Among 12 crystals that contain tin, the aim was to find one with a formation energy of -1.732 eV/atom, within 0.100 eV/atom. Each candidate was calculated separately with MACE-MPA-0 in MACE. The table below lists the mean nearest-neighbour distance of each candidate, taken from earlier calculations.

```
candidate,structure,mean nearest-neighbour distance (Å)
Hf2GeSnO8,Cmm2,1.994
Ba2RuSnO6,P4/mmm,2.225
MgZnSn4O10,Amm2,2.033
Si2GeSnC,Cm,2.092
Hf3Sn3N8,R-3m,2.136
Hf4SiGeSn2O16,Pmmm,1.957
Mg2HfSnO6,I4/m,2.095
FeRu2Sn,Heusler,2.703
BaSnSO2,P4/mmm,2.396
HgSn3S4,R-3m,2.861
Ba3Nb2SnO9,P4/mmm,2.253
Lu2MgSnO6,P4/mmm,2.072
```

The choice was guided by earlier results for crystals that contain tin, in which a larger mean nearest-neighbour distance was mostly found together with a higher formation energy. I started with Mg2HfSnO6, which gave -2.461 eV/atom. To bring the value up, a candidate with a larger mean nearest-neighbour distance was needed. The choice was Ba3Nb2SnO9, at 2.253 Å, and its result was -2.721 eV/atom. The result for Ba3Nb2SnO9 did not follow the rule of thumb and moved away from the target. Other factors besides the mean nearest-neighbour distance must have played a part, and the search went on. Because the result was too low, the search turned to a larger mean nearest-neighbour distance. FeRu2Sn, with a mean nearest-neighbour distance of 2.703 Å, gave 0.001 eV/atom. A linear estimate from the last two results placed the target at a mean nearest-neighbour distance of about 2.417 Å. The nearest candidate left was BaSnSO2 (2.396 Å), which gave -1.706 eV/atom. This identified the crystal that had been sought, so no more candidates were checked.